Finding a suitable band gap among crystals that contain magnesium

The aim is to find, among 13 crystals that contain magnesium, a crystal with a band gap of 3.3 eV, allowing 0.1 eV. Calculations with HSE06@PBE in GPAW are done for one candidate after another. All calculations start from crystal structures that were first relaxed with PBE.

The following table gives the mean atomic mass, already available for all candidates.

| candidate | structure | mean atomic mass (u) |
|---|---|---|
| MgCd2TeSe2 | P3m1 | 89.1 |
| MgZn3S4 | P3m1 | 43.6 |
| MgHfO3 | cubic perovskite | 50.2 |
| MgCdTeS | Cm | 74.1 |
| MgSiN2 | I-42d | 20.1 |
| Mg3P2 | Ia-3 | 27.0 |
| Mg4SiGe2SnN8 | P1 | 31.3 |
| CaMgWMoO8 | I-4 | 39.3 |
| MgCd3Se2S2 | P-42m | 72.9 |
| Mg8ZnCdO10 | C2/m | 26.6 |
| MgZn5S6 | Cm | 45.3 |
| MgZrSeC | P3m1 | 51.6 |
| MgTe | P6_422 | 76.0 |

The choice of candidates is guided by earlier results for crystals that contain magnesium, in which a higher mean atomic mass usually came with a smaller band gap. The search starts with MgHfO3, whose band gap is found to be 2.2 eV. Being below the target, this result leads us to Mg4SiGe2SnN8, which has a lower mean atomic mass of 31.3 u. The calculation returns 3.7 eV. A straight line through the last two results puts the target at a mean atomic mass of about 36.3 u. Among the remaining candidates, CaMgWMoO8 comes nearest, at 39.3 u, and it gives 4.9 eV. Contrary to the expected tendency, CaMgWMoO8 lies further from the target. The mean atomic mass alone does not decide the outcome, and we continue. Being above the target, this result leads us to MgZn5S6, which has a higher mean atomic mass of 45.3 u. The calculation returns 3.3 eV. This crystal is therefore the one being looked for, and the search stops.